We are looking among 9 crystals of space group P4/mmm for one with a volume per atom of 18.6 Å³, give or take 0.2 Å³. Candidates are calculated one by one with PBE+U in VASP 6.6.1. Here is the known mean atomic mass for every candidate.

| candidate | mean atomic mass (u) |
|---|---|
| RbKMnF4 | 36.50 |
| Li5NiOF5 | 17.03 |
| Gd8TeS3O8 | 80.49 |
| Ca2YFe3O8 | 33.18 |
| RbBa2V3O10 | 42.06 |
| HfTiPb2O6 | 73.68 |
| SrZr2SnO6 | 48.48 |
| Sr4Mn3MoO12 | 40.16 |
| SrCaHf2O6 | 58.07 |

Earlier work on crystals of space group P4/mmm gives a useful rule of thumb: higher mean atomic mass, mostly larger volume per atom. That is what steers the next pick.

We start with RbKMnF4. Its volume per atom is 18.0 Å³.

Below target, so on to Sr4Mn3MoO12, where the mean atomic mass is higher (40.16 u). It gives 12.3 Å³.

Sr4Mn3MoO12 moved us further from the target, contrary to the rule of thumb. So mean atomic mass alone does not decide it, and we continue. We fell short, so the next pick has a higher mean atomic mass. That is Gd8TeS3O8, with 80.49 u, giving 18.5 Å³.

This crystal fits the requirement, which wraps up the search after three runs.